GaP (zinc blende): the share of Ga replaced by Al that gives a chosen lattice parameter a

At which share of Ga replaced by Al does the lattice parameter a of GaP (zinc blende) come to 5.4192 Å? The tolerance is 0.0010 Å. Runs are done with PBEsol+D3(BJ) in SIESTA. The available settings are 0, 25, 50, 75 and 100 %. No others can be run.

Starting point: 100 %. Result: 5.4449 Å.

Run one was at an extreme setting. The value was above the target. Only one direction is left to search. 50 % was tried next. Result: 5.4334 Å.

The change was in the right direction. A further step to 25 % gives 5.4264 Å.

The value moved toward the target but did not reach it. 0 %, further on, gives 5.4188 Å.

The target was 5.4192 Å. This result is within the tolerance. No further runs are needed.